## A wanted volume per atom for MoN (P6_3mc): finding the right strain along [0001] under uniaxial stress

Here it is shown how the strain along [0001] under uniaxial stress can be found at which the volume per atom of MoN (P6_3mc) equals 9.998 Å³ to within 0.004 Å³. Each run is a calculation with r2SCAN in VASP. The choice of settings is limited, since a run can be set up only at -3, -2, -1 and 0 %.

First, the calculation is run at -2 %, giving 10.020 Å³. The result obtained so far is too high. This can be corrected by using the fact that stretching a crystal usually gives it more volume. On that basis -3 % is chosen, giving 9.998 Å³. The target is therefore met within the tolerance, and the search ends here after two runs.